## Which of the sheets that contain bismuth has the wanted effective hole mass?

We search 8 sheets that contain bismuth for an effective hole mass of 0.71 mₑ, within 0.02 mₑ, using PBE+D3(BJ) calculations in Quantum ESPRESSO, one candidate after another. The table below lists the minimum direct gap of every candidate, taken from earlier calculations.

```json
[
  {"candidate": "Bi2TeSe2", "form": "3 layers", "minimum direct gap (eV)": 0.64},
  {"candidate": "CaBiS2F", "form": "2 layers", "minimum direct gap (eV)": 0.55},
  {"candidate": "Bi2Te3", "form": "2 layers", "minimum direct gap (eV)": 0.60},
  {"candidate": "Bi2Se3", "form": "single layer", "minimum direct gap (eV)": 1.32},
  {"candidate": "Bi2Sb4Te6Se3", "form": "2 layers", "minimum direct gap (eV)": 0.52},
  {"candidate": "Bi2Sb4Te3Se6", "form": "single layer", "minimum direct gap (eV)": 1.13},
  {"candidate": "Al2Cu2Bi2S3Cl8", "form": "2 layers", "minimum direct gap (eV)": 1.27},
  {"candidate": "Bi2S2O", "form": "single layer", "minimum direct gap (eV)": 0.96}
]
```

Among sheets that contain bismuth, earlier results show that a larger minimum direct gap mostly goes with a larger effective hole mass. We use this to choose the next candidate.

We start with Al2Cu2Bi2S3Cl8. Its effective hole mass comes out as 0.31 mₑ. Too low. A larger minimum direct gap is needed, so Bi2Se3 (1.32 eV) is next, giving 0.70 mₑ. That is within the tolerance, so this crystal is the answer, found after two runs.